## Determination of the strain along [11-20] under uniaxial stress at which SnS2 (P6_3mc) attains a target onset of strong absorption

The strain along [11-20] under uniaxial stress at which the onset of strong absorption of SnS2 (P6_3mc) reaches 2.392 eV, within 0.007 eV, was sought by calculations at the LDA level with GPAW 26.7.0. All structures had been relaxed previously, using HSE06+D3. Only the settings -2, -1, 0, +1 and +2 % can be used for the runs.

Initially, +2 % was used, and 2.335 eV was obtained.

A value below the target was obtained in the first run, which used a setting at one end of the range. The search is therefore continued on the one remaining side, with +1 %. The result is 2.391 eV.

This lies within the tolerance, and the search is ended.